Problem: at which strain along [001] under uniaxial stress does the volume per atom of Fe3CoB4 (Pm) reach 7.947 Å³, within 0.006 Å³? We answer this with calculations using PBE in VASP. Runs are possible only at the settings -2, -1, 0, +1 and +2 %.

The first run is at −1 %. It gives 7.887 Å³. The value so far is too low. We know that stretching a crystal usually gives it more volume. This tells us which side to search. The next setting is +1 %, and it gives 7.944 Å³. This lies within the tolerance, so we are done.